This entry searches 10 crystals of four elements for one whose minimum direct gap is 1.909 eV to within 0.100 eV. Candidates are calculated one after another with r2SCAN+rVV10, using the unnamed code. Already known for all of them, the mean atomic mass is shown in the following table.

\begin{tabular}{lr}
\hline
candidate & mean atomic mass (u) \\
\hline
HfSiSn2O8 (Cmmm) & 48 \\
Zn5CdTe3Se3 (P3m1) & 88 \\
AlB2PN2 (Amm2) & 18 \\
MgHf2ZnO6 (R3) & 54 \\
Lu3YNi4Sb4 (P-43m) & 111 \\
Ga2GeSb2Se7 (P3m1) & 84 \\
Bi2Sb2Te3S3 (Pm) & 114 \\
BeCdTeSe (P3m1) & 82 \\
HfZn2SnO6 (R3) & 52 \\
Cs2TiBr3Cl3 (R3m) & 73 \\
\hline
\end{tabular}

Among crystals of four elements, a higher mean atomic mass has generally gone together with a smaller minimum direct gap in earlier results, which helps to decide which candidate to try. The calculation for HfSiSn2O8, the first candidate, yields a minimum direct gap of 3.029 eV. To bring the result down, a crystal with a higher mean atomic mass is needed, and Cs2TiBr3Cl3, with a mean atomic mass of 73 u, gives 1.965 eV. With this the result falls inside the tolerance, which identifies the crystal that was looked for.